The question is which of 12 crystals of space group P3m1 has a maximum zone-centre phonon frequency without LO shift of 141.8 cm⁻¹, within 20.0 cm⁻¹. Candidates were calculated one after another with MACE-MPA-0 using MACE 0.3.16. Values of the mean nearest-neighbour distance, obtained in earlier calculations, are available for all candidates and are listed below.

| candidate | mean nearest-neighbour distance (Å) |
|---|---|
| AlIn2As2P | 2.5349 |
| TaMo5N6 | 1.9889 |
| Al3Sb3As4N2 | 2.3486 |
| BaSrVSnO6 | 2.1313 |
| NbCo2Cu | 2.5375 |
| WGeC2 | 1.9797 |
| MgCdCoO3 | 2.0307 |
| Co3Ni4Si4 | 2.2981 |
| Zn3Cd3SeS5 | 2.4442 |
| AlGaInSb3 | 2.7106 |
| LaYTe3 | 3.1553 |
| CoNiPd2 | 2.5333 |

In the search, use was made of the tendency, seen in earlier results for crystals of space group P3m1, of a larger mean nearest-neighbour distance to go mostly with a lower maximum zone-centre phonon frequency without LO shift.

For CoNiPd2, the first candidate, the calculation gave 264.3 cm⁻¹. A crystal with a larger mean nearest-neighbour distance was needed after this high value, and AlGaInSb3, at 2.7106 Å, was calculated, giving 285.1 cm⁻¹. Contrary to expectation, the result for AlGaInSb3 lies further from the target, so the mean nearest-neighbour distance alone is not decisive. Further candidates were then calculated. As the value exceeded the target, LaYTe3, whose mean nearest-neighbour distance is larger at 3.1553 Å, was calculated next and gave 146.4 cm⁻¹. With this, the sought crystal was found after three runs in total.